For NbWTe4 (P-6m2), the mean nearest-neighbour distance should reach 2.767 Å, within 0.001 Å. The task is to find the biaxial strain in the (0001) plane at which this happens. Each run is a rev-vdW-DF2 calculation in VASP. Results can be computed for -2, -1, 0, +1 and +2 %, but not for any other setting.

A first run is made at +2 %. It gives 2.783 Å. So far the result is too high. Since stretching a crystal usually moves its atoms apart, the next setting should be +1 %. The run with +1 % gives 2.776 Å. A linear estimate from the last two runs puts the target near -0.3 %. The closest setting I can use is 0 %. The result there is 2.770 Å. The result is closer to the target, but not close enough. I continued in the same direction to -1 %. There the result is 2.765 Å. Between -1 % and 0 % there is no further setting. The target of 2.767 Å lies between their two results. Still, both are outside the tolerance. Of the two, -1 % comes closest with 2.765 Å. A linear estimate gives about -0.6 % for the target.